Using VASP with PBEsol, runs at several settings were made to find the strain along [110] under uniaxial stress at which the mean nearest-neighbour distance of InPd (CsCl type) is 2.7946 Å, within 0.0008 Å. Only the settings -3, -2, -1 and 0 % were available for the runs.

Starting at 0 %, the calculation returns 2.8137 Å. It is known that stretching a crystal usually moves its atoms apart. As the current value was too high, this pointed towards -1 %, and that run returned 2.8025 Å. According to a straight line through the last two points, the target lies at about -1.7 %. The nearest setting that can be used is -2 %, which gives 2.7944 Å. This meets the target of 2.7946 Å within the tolerance, which brought the search to an end.